Target: a mean nearest-neighbour distance of 2.0833 Å for TiTaN (Cmmm), within 0.0006 Å. To get there, the shear strain between [100] and [001] is changed and each run is calculated in VASP 6.6.1 with PBE. The available settings are 0, +1.8, +3.6 and +5.4 %, and no others can be run.

Beginning with +5.4 %, the value comes out at 2.0695 Å.

With the first run at the end of the range and the result too low, the search can only go one way. +1.8 % comes next and gives 2.0816 Å.

Moving further in the same direction, to 0 %, gives 2.0830 Å.

That is within the tolerance of the target, so the search stops here.

All runs described above are listed below in the order they were made.

| strain (%) | mean nearest-neighbour distance (Å) |
|---|---|
| 5.4 | 2.0695 |
| 1.8 | 2.0816 |
| 0 | 2.0830 |